In search of the right biaxial strain in the (10-10) plane: the in-plane stress of AlGaSbAs (R3m)

For AlGaSbAs (R3m), I searched for the biaxial strain in the (10-10) plane that sets its in-plane stress to 1.022 GPa, within 0.200 GPa, using PBE in CP2K. The settings available to me were limited to -2, -1, +1 and +2 %.

At +2 %, the result is 2.144 GPa. So far the value was too high. It is well established that more stretching needs more tensile stress, so the next setting to try was -1 %, and it gave -1.226 GPa. By a straight line through the last two points, the target should lie around +1.0 %. At +1 %, the nearest setting, the result is 1.117 GPa. This is within the tolerance, so the search is over.

Here is the full record of those runs, in the order they were made.

| strain (%) | in-plane stress (GPa) |
|---|---|
| 2 | 2.144 |
| -1 | -1.226 |
| 1 | 1.117 |